**Screening films with (0001) faces for a target ionisation energy**

Which of 11 films with (0001) faces has an ionisation energy of 9.5 eV within 0.2 eV? Ionisation energy is calculated one candidate at a time with HSE06 in VASP 6.6.1. Before these calculations, all structures were relaxed with PBE.

The band gap of the candidates, from earlier calculations:

```json
[
  {"candidate": "Ge3N4(0001)", "crystal structure": "P6_3/m", "film": "7.8 Å", "band gap (eV)": 1.8},
  {"candidate": "Li3Bi(0001)", "crystal structure": "P6_3/mmc", "film": "8.5 Å", "band gap (eV)": 1.4},
  {"candidate": "SiO2(0001)", "crystal structure": "P3_221", "film": "5.5 Å", "band gap (eV)": 5.1},
  {"candidate": "Cu3AgO2(0001)", "crystal structure": "R-3m", "film": "9.2 Å", "band gap (eV)": 2.1},
  {"candidate": "Rh2O3(0001)", "crystal structure": "R-3c", "film": "7.0 Å", "band gap (eV)": 1.7},
  {"candidate": "In2S3(0001)", "crystal structure": "R-3c", "film": "11.9 Å", "band gap (eV)": 1.7},
  {"candidate": "GeO2(0001)", "crystal structure": "P3_121", "film": "7.7 Å", "band gap (eV)": 4.2},
  {"candidate": "Sn3N4(0001)", "crystal structure": "P6_3/m", "film": "8.7 Å", "band gap (eV)": 0.9},
  {"candidate": "Si3N4(0001)", "crystal structure": "P6_3/m", "film": "5.9 Å", "band gap (eV)": 3.6},
  {"candidate": "Te(0001)", "crystal structure": "P3_121", "film": "6.0 Å", "band gap (eV)": 0.7},
  {"candidate": "Y2O3(0001)", "crystal structure": "R-3c", "film": "7.6 Å", "band gap (eV)": 3.8}
]
```

Previous results for films with (0001) faces mostly pair a larger band gap with a higher ionisation energy, and candidates are chosen accordingly.

The first candidate, In2S3(0001), gives 7.4 eV. Since the result falls short, the next pick has a larger band gap: Si3N4(0001) at 3.6 eV, yielding 7.0 eV. Against the rule of thumb, the result for Si3N4(0001) moved away from the target. Band gap alone does not decide it. Search continues. Since the target is undershot, the next candidate is SiO2(0001), whose band gap is larger at 5.1 eV, and it returns 9.5 eV. This crystal is the one looked for, and the search ends here.